The aim here is to find the biaxial strain in the (110) plane at which the volume per atom of SiC (zinc blende) comes to 10.692 Å³, within 0.030 Å³. Each step is a PBEsol calculation run in Quantum ESPRESSO. Since calculations could be done at 0, +1, +2 and +3 % only, the question must be answered among these values.

The first run, at 0 %, gives 10.332 Å³.

Because stretching a crystal usually gives it more volume and the current value is too low, the search moves to +2 %. The result there is 10.691 Å³. The result is therefore acceptable and no further runs are needed.